# Searching crystals that contain silicon for a target density

Calculations with SevenNet-0 in SevenNet are run on one candidate at a time to find which of 13 crystals that contain silicon has a density of 3.88 g/cm³, within 0.20 g/cm³. The table below gives the mean atomic mass of each candidate, which was already known before the search began.

| candidate | structure | mean atomic mass (u) |
|---|---|---|
| Si7GeSn4 | Cm | 62.01 |
| Pd6Si2Ge | P-62c | 85.26 |
| MgCo2Si | Heusler | 42.56 |
| HfSi2SnO8 | Immm | 40.11 |
| IrRuSiGe | Pmn2_1 | 98.50 |
| NbWSi2 | Pmc2_1 | 83.23 |
| Hf3Si3N8 | R3 | 52.27 |
| Si2GeO6 | C2 | 24.98 |
| Si2GeSn3Se12 | P1 | 79.59 |
| Mg4Si2GeSnN8 | P1 | 28.55 |
| W3Mo2Si10 | C2/m | 68.28 |
| SiSn | R-3m | 73.40 |
| SiGe2 | I-4m2 | 57.78 |

In earlier results for crystals that contain silicon, a higher density mostly appears together with a higher mean atomic mass, and the search used this relation to decide which candidates to calculate.

1. A first calculation, for Si7GeSn4, returns 4.13 g/cm³.
2. The result is too high. A crystal with a lower mean atomic mass is chosen next, namely SiGe2, with 57.78 u, and the calculation gives 4.29 g/cm³.
3. The result for SiGe2 moved away from the target, against the rule of thumb, which shows that the mean atomic mass is not all that matters. The search continues from here. Since the value lies above the target, the search moves to a lower mean atomic mass and takes Hf3Si3N8 (52.27 u), which yields 7.25 g/cm³.
4. Contrary to the rule of thumb, Hf3Si3N8 took the value further from the target. The mean atomic mass evidently does not decide the outcome by itself, and the search goes on. Being above the target, this calls for a lower mean atomic mass. The next candidate is therefore Si2GeO6, whose mean atomic mass of 24.98 u leads to 3.03 g/cm³.
5. The last two results, joined by a straight line, point to a mean atomic mass of about 30.48 u. Since Mg4Si2GeSnN8 comes nearest among those left, with 28.55 u, it is calculated next and gives 3.96 g/cm³.

The calculation for Mg4Si2GeSnN8 gives 3.96 g/cm³, which meets the target, so the search ends here after five runs.